## Finding the pressure that gives HfTi2Pb3O9 (Cmmm) a wanted lattice parameter a

Using LDA in VASP 6.6.1, the lattice parameter a of HfTi2Pb3O9 (Cmmm) is calculated at several values of the pressure until it comes to 5.514 Å, within 0.004 Å. The calculations are limited to 0, 2, 4 and 8 GPa, and no other settings are possible.

Run 1 is at 2 GPa. It gives 5.566 Å. So far the result is too high. From physics we know that pressure usually shortens the lattice parameters. Following that, the next run is at 8 GPa, which gives 5.514 Å. That is close enough to the target 5.514 Å, and the search ends after two runs.